The aim was to find the thickness of a film with (110) faces at which YScN2 (P4/mmm) has an ionisation energy of 3.34 eV, to within 0.02 eV, using HSE06 calculations in VASP. The geometries used here come from earlier relaxations with PBEsol. The available runs are restricted to 4.7, 7, 9.4 and 11.7 Å, and intermediate settings were not computed.

The search began at 7 Å, where the value is 3.66 eV.

The value is above the target, but a single run gives no direction, so we tried 9.4 Å next and obtained 3.67 eV.

That step went the wrong way, so we moved to 4.7 Å, on the other side, which gives 3.34 eV.

That is close enough to the target, 3.34 eV, and the search stops here after three runs.

For reference, the runs just described are summarised below in the order in which they were performed.

| thickness (Å) | ionisation energy (eV) |
|---|---|
| 7 | 3.66 |
| 9.4 | 3.67 |
| 4.7 | 3.34 |